# Adjustment of biaxial strain in its plane to reach the required mean nearest-neighbour distance of Mo3TeS5 (single layer)

The task was to find the biaxial strain in its plane at which the mean nearest-neighbour distance of Mo3TeS5 (single layer) reached 2.4250 Å, within 0.0006 Å. This was determined with PBEsol calculations in VASP. No runs could be made outside the settings 0, +0.5, +1 and +2 %.

The first run, at +1 %, gave 2.4316 Å.

Because stretching a crystal usually moves its atoms apart, and because the value so far was too high, the search continued with 0 %. This run gave 2.4253 Å. That value lay within the tolerance, and the search was closed.